Adjusting the lattice parameter c of CuAg5As2S8 (C2) by varying the pressure

The question is at which pressure the lattice parameter c of CuAg5As2S8 (C2) reaches 8.0950 Å, within 0.0040 Å. Calculations with HSE06 in VASP 6.6.1 provide the answer. Calculations are available only at 0, 0.5, 1, 1.5 and 2 GPa, so the search is confined to these settings.

A first run at 0 GPa produces 8.1166 Å. It is known that pressure usually shortens the lattice parameters. As the result so far was too high, the search continued with 0.5 GPa, yielding 8.0942 Å. This lies within the tolerance, and the search ended there. An interpolation between the calculated points places an exact value of 8.0950 Å near 0.482 GPa.